For CdZnS2 (R3m), the strain along [0001] under uniaxial stress was sought at which the mean nearest-neighbour distance equals 2.3725 Å to within 0.0006 Å, using GPAW with r2SCAN. No settings other than -2.4, -1.6, -0.8 and 0 % are accessible in the calculations.

Starting at -2.4 % gave 2.3707 Å.

It is known that stretching a crystal usually moves its atoms apart. Because the current value is too low, -1.6 % was chosen next, and it yielded 2.3737 Å. Neither -2.4 % nor -1.6 % gives a result within the tolerance of the target, although 2.3725 Å lies between the two. No further settings are available between them. The best result is 2.3737 Å, obtained with -1.6 %, and the target corresponds to about -1.92 % on a straight line between the two results.